**Screening of crystals that contain cadmium for a given volume per atom**

Task: find which of 12 crystals that contain cadmium has a volume per atom of 17.900 Å³, within 0.800 Å³. The volume per atom is calculated for one candidate at a time with revTPSS in VASP.

The table below gives the mean atomic mass of every candidate, known in advance.

| candidate | mean atomic mass (u) |
|---|---|
| CaCdAsBr (Pmm2) | 77 |
| CdHg3Te4 (P-43m) | 153 |
| K2CdSe2O6 (R-3m) | 40 |
| Na2CdSe2O6 (R-3m) | 37 |
| CdTe (zinc blende) | 120 |
| Cs2CdSe2O6 (R-3m) | 57 |
| Rb2CdSe2O6 (R-3m) | 49 |
| CdGeN2 (R-3m) | 53 |
| Na6CdSn2 (C2/m) | 54 |
| VCd2SbAs4 (Pmm2) | 87 |
| CdSnAs2 (P-4m2) | 95 |
| MnCdTeSe (P3m1) | 93 |

Among crystals that contain cadmium, a higher mean atomic mass has mostly gone with a larger volume per atom in earlier results, and the search uses this to choose the next candidate. The search begins with VCd2SbAs4, for which the result is 26.819 Å³. Since the result is above target, Rb2CdSe2O6 is chosen for its lower mean atomic mass of 49 u. It gives 17.540 Å³. The search ends here with this crystal. Total: two runs.